**Search among crystals that contain cobalt for a set volume per atom**

Search among 14 crystals that contain cobalt for a volume per atom of 10.034 Å³, tolerance 0.200 Å³. Method: PET-OMat-S in UPET, one candidate per run.

The mean atomic mass of each candidate is already known:

```
candidate      structure  mean atomic mass (u)
Co2GeSeS2           P2_1                    56
Co3PbN             Pm-3m                    80
Ta2CoRu           P4/mmm                   130
Mg5Co9Sb7            P-6                    72
BeFeCo2           P4/mmm                    46
Fe2CoNi3Pt2         Pmm2                    92
Fe3CoNi4              Pm                    58
Al3Ga3CoNiPt2         Pm                    80
CdCo2O3            I-4m2                    46
CoNi3B2             Fmm2                    43
MnFe3CoNi3         P-4m2                    57
FeCo2Ni4            R-3m                    58
Fe2CoRh             Cmcm                    68
YCo5              P6/mmm                    64
```

In earlier results for crystals that contain cobalt, mean atomic mass and volume per atom mostly rise together. A higher mean atomic mass points to a larger volume per atom. The next candidate is picked on that basis.

First candidate: Ta2CoRu. Its volume per atom is 15.284 Å³. Too high. We choose Co3PbN, with a lower mean atomic mass of 80 u. It gives 12.188 Å³. Too high, so we look for a lower mean atomic mass. Fe3CoNi4 has 58 u. It gives 10.585 Å³. The result is above target. We move to a lower mean atomic mass and pick Co2GeSeS2 (56 u). Result: 14.661 Å³. Co2GeSeS2 breaks the rule of thumb. Its result is further from the target, so the mean atomic mass alone is not enough. The search continues. To bring the value down, the next candidate has a lower mean atomic mass. This is CoNi3B2 at 43 u, giving 8.686 Å³. Too low. We choose BeFeCo2, with a higher mean atomic mass of 46 u. It gives 10.122 Å³. This crystal fits the target 10.034 Å³. The search ends here, after six runs.